## The biaxial strain in the (0001) plane at which Na2HCl (R-3m) reaches the band gap I was after

Using PBEsol in VASP, I looked for the biaxial strain in the (0001) plane at which the band gap of Na2HCl (R-3m) equals 3.98 eV to within 0.01 eV. Only the following settings could be computed: -2.4, -1.6, -0.8 and 0 %.

The first calculation, at 0 %, comes out at 3.88 eV. Because I had started at an extreme setting and fallen short, there was only one direction left to go. I moved to -1.6 % and obtained 3.95 eV. By a straight line through the last two points, the target should lie around -2.29 %. At -2.4 %, the nearest setting, the result is 3.98 eV. This is within the tolerance, so the search is over.